This search determined the biaxial strain in the (0001) plane at which the in-plane stress of Ga3As2P (P3m1) equalled -0.750 GPa within 0.200 GPa, using SevenNet-0 in SevenNet 0.13.0. Only the settings -1.5, -0.75, +0.75 and +1.5 % were open to calculation.

The first run, at +1.5 %, gave 1.708 GPa.

It was known that more stretching needs more tensile stress. As the value was too high, +0.75 % was chosen next, and it gave 0.871 GPa.

A linear estimate from the last two runs gave about -0.70 %, and the calculation was therefore made at -0.75 %, the nearest setting, yielding -0.886 GPa.

This was within the tolerance, and the search ended.